Question: at which biaxial strain in the (0001) plane does the density of Cd3TeS2 (P3m1) reach 5.51 g/cm³, within 0.01 g/cm³? Answered by calculations with LDA in VASP 6.6.1. The calculations can be done at -3, -2, -1 and 0 % and at no other settings.

Initial setting 0 %. Result: 5.45 g/cm³.

With the value too low, −2 % is taken next, since stretching a crystal usually lowers its density. Obtained: 5.57 g/cm³.

From a linear estimate through the last two points, the target lies at about −1.0 %. The nearest setting available is −1 %, which gives 5.51 g/cm³.

That meets the target 5.51 g/cm³ within tolerance. Search stopped after three runs.